**Tuning the volume per atom of Mg2SiSnN4 (I-4) by strain along [001] under uniaxial stress**

For Mg2SiSnN4 (I-4), which strain along [001] under uniaxial stress gives a volume per atom of 12.667 Å³, within 0.005 Å³? Each run is a MACE-MPA-0 calculation in MACE. Runs can be made only at -2, -1, 0, +1 and +2 %. Settings in between cannot be run.

A first calculation at 0 % yields 12.613 Å³. Because stretching a crystal usually gives it more volume and the current value is too low, the next setting to try is +1 %. This yields 12.640 Å³.

A straight line through the last two runs reaches the target at about +2.0 %. The nearest available setting is +2 %. It gives 12.667 Å³. That meets the tolerance, and the search stops after three runs.

The following table gives each run in the order it was made.

\begin{tabular}{lr}
\hline
strain (\%) & volume per atom (Å³) \\
\hline
0 & 12.613 \\
1 & 12.640 \\
2 & 12.667 \\
\hline
\end{tabular}